I want to find which of 11 crystals that contain germanium has an effective hole mass of 3.367 mₑ, within 0.100 mₑ. I calculate the effective hole mass one candidate at a time with GLLB-SC in GPAW 26.7.0. Before these calculations I relaxed the structures with PBE. Earlier calculations give the following band gap for the candidates:

| candidate | structure | band gap (eV) |
|---|---|---|
| GeSnSb4Te8 | P1 | 0.366 |
| Sc2GeS4 | I-4m2 | 0.994 |
| GeSnSb4Se8 | P1 | 0.339 |
| Si10GeSn | Cm | 0.879 |
| ZnGeO3 | R3c | 2.956 |
| Ti3Pt3SiGe2 | I-4m2 | 1.440 |
| SiGe3O8 | C2 | 6.572 |
| Si21Ge2Sn | Cmm2 | 0.554 |
| Si2Ge | I-4m2 | 0.980 |
| Zn2GeSnN4 | Pc | 1.512 |
| Si7GeSn2 | Cm | 0.617 |

Earlier results for crystals that contain germanium show that those with a larger band gap mostly have a larger effective hole mass. I use this to guide the choice. The first candidate is GeSnSb4Se8, and its effective hole mass comes out as 0.203 mₑ. The result is too low. Next is SiGe3O8, whose band gap is larger at 6.572 eV, and it gives 3.333 mₑ. That matches the target of 3.367 mₑ, so the search ends here after two runs.